# Matching the Fermi velocity of VCo2Ge (Heusler) to a target through the pressure

We searched for the pressure that brings the Fermi velocity of VCo2Ge (Heusler) to 2.272 ×10⁵ m/s within 0.004 ×10⁵ m/s, using r2SCAN in VASP. Structures were relaxed beforehand with PBEsol. Runs are available only at 0, 4, 8 and 12 GPa.

The first run, at 0 GPa, gives 2.185 ×10⁵ m/s.

Since the first run was already at an end of the range and came out too low, all remaining settings lie on one side. 4 GPa is next and gives 2.215 ×10⁵ m/s.

From a straight line through the last two runs, the estimate is 11.6 GPa. The run at 12 GPa, nearest to it, gives 2.273 ×10⁵ m/s.

That is within tolerance, so no further run is needed. The search took three runs.

All runs, in the order made:

| pressure (GPa) | mean Fermi velocity (×10⁵ m/s) |
|---|---|
| 0 | 2.185 |
| 4 | 2.215 |
| 12 | 2.273 |